Searching among crystals of space group R3m for a chosen density

We look for a crystal with a density of 5.6 g/cm³, within 0.1 g/cm³, among 12 crystals of space group R3m. Each candidate is calculated separately with PET-OMat-S, using UPET. The mean atomic mass of each candidate is known beforehand and appears in the table below.

| candidate | mean atomic mass (u) |
|---|---|
| ZrAgS2 | 66 |
| CaMnSeS | 52 |
| Ge4PbC5 | 56 |
| Cd4HgSe4S | 100 |
| Li3GaIn | 41 |
| GaIn6As6P | 89 |
| Al2In3Sb4N | 90 |
| Si2GeSn | 62 |
| ZnCdTeSe | 96 |
| CdSnSb2 | 119 |
| AlGa3As2P2 | 56 |
| Y4GaN5 | 50 |

Previous work on crystals of space group R3m indicates that a higher mean atomic mass usually accompanies a higher density. This relation helps decide which candidate to try next.

The search starts with Si2GeSn. Its calculated density is 4.2 g/cm³. As the result falls short of the target, we turn to a crystal with a higher mean atomic mass, namely Cd4HgSe4S (100 u), which yields 5.7 g/cm³. This is the crystal the search was looking for, so no further candidates need to be checked.